Here we look for the biaxial strain in the (0001) plane at which the in-plane stress of Ga3InSbN3 (P3m1) equals -2.1 GPa, within 0.4 GPa, based on GFN1-xTB calculations in tblite 0.8.0. Runs are available only at the following settings: -2, -1, +1 and +2 %.

A first run at -2 % yields -4.6 GPa. So far the result is too low. It is known that more stretching needs more tensile stress, which points the search toward -1 %. That run gives -2.2 GPa. The result lies within the tolerance, and the search is finished.